**The volume per atom of crystals of three elements: a search for a given value**

Calculations with PET-OMat-S in UPET 0.3.1 were made, one candidate at a time, to find which of 14 crystals of three elements reached a volume per atom of 13.0 Å³, within 0.9 Å³. The following table lists the known mean atomic mass of each candidate.

| candidate | structure | mean atomic mass (u) |
|---|---|---|
| ZnSnN2 | P3m1 | 53.03 |
| HgCdSe2 | P-4m2 | 117.74 |
| Al4Ni5Cu | P4/mmm | 46.49 |
| YIn3N4 | Cmmm | 61.17 |
| LiPbN | P4_2/mmc | 76.05 |
| Nb2CN | P4/mmm | 52.96 |
| HfMoSi | half-Heusler | 100.84 |
| SnIBr | P4/nmm | 108.50 |
| Fe7Co6Ni | P2/m | 57.37 |
| Cd5Se3S2 | I-4m2 | 86.31 |
| LiCdPd6 | P4/mmm | 94.73 |
| BaCd3Se4 | Pm-3m | 98.81 |
| CsLiBr2 | P4/nmm | 74.91 |
| PrH3O3 | P6_3/m | 27.42 |

For crystals of three elements, a higher mean atomic mass had mostly coincided with a larger volume per atom in earlier results, so candidates were selected with this in mind.

The search began with CsLiBr2, which gave 34.7 Å³. The result was too high. A candidate with a lower mean atomic mass was therefore chosen, PrH3O3 at 27.42 u, and it gave 10.0 Å³. The result was too low. A candidate with a higher mean atomic mass was therefore chosen, Al4Ni5Cu at 46.49 u, and it gave 11.8 Å³. From the last two results, a straight line suggested a mean atomic mass of about 59.20 u. Among those left, Fe7Co6Ni was nearest at 57.37 u, and its result was 11.5 Å³. The result for Fe7Co6Ni moved away from the target, against the rule of thumb, which showed that the mean atomic mass was not all that mattered. The search was continued. As the result lay below the target, YIn3N4 was taken next for its higher mean atomic mass of 61.17 u, and it gave 13.5 Å³. This crystal therefore matched the target of 13.0 Å³, and the search was complete after five runs.